We searched for the share of Pd replaced by Ni at which CuPd2Sn (Pmmm) had a Debye temperature of 349 K, allowing a deviation of 4 K. All runs used MACE-MPA-0 in MACE 0.3.16. We restricted ourselves to 25, 62.5, 87.5 and 100 %, because no calculations could be carried out at any other setting.

At 25 %, the first calculation gave 289 K. We had started at one end of the range, and the result there was already too low. Because no setting lay further out on that side, the search could only continue in the other direction. The next run used 62.5 % and returned 317 K. That step was in the right direction but too short, so we continued to 100 %. It gave 362 K. Using a linear estimate from the last two runs, we expected the target at about 89 %. The run at 87.5 %, the nearest available setting, gave 347 K. That was close enough, and the search ended here.